**Band gap of GaInSe2 (single layer) as a function of biaxial strain in its plane**

For GaInSe2 (single layer), the biaxial strain in its plane is adjusted until the calculated band gap lies within 0.1 eV of 0.9 eV. All runs use PBEsol in GPAW. Runs can be performed at 0, +1, +2 and +4 %, and at no other setting.

Starting at 0 %, the result is 1.7 eV. With +2 %, the next run gives 1.3 eV. This setting was chosen because the first run, made at the outermost available setting, gave a value above the target, which leaves settings on one side only. The linear estimate based on the last two runs is +4.0 %. At +4 %, the nearest setting available, the result is 1.0 eV. The tolerance is met, and no further runs are needed. The search took three runs.